Search over isotropic strain for the volume per atom of Y3Si5 (P-62m)

This search looks for the isotropic strain at which the volume per atom of Y3Si5 (P-62m) comes to 21.9 Å³, to within 0.1 Å³. PBE calculations, run in the unnamed plane-wave code. Runs are possible only at -2.38, 0, +3.17 and +3.58 %.

The starting run, at +3.17 %, yields 21.6 Å³.

As a stretched lattice has more volume per atom, a value that is too low calls for a step toward +3.58 %. That run gives 21.9 Å³.

The target is met within tolerance after two runs. No further runs.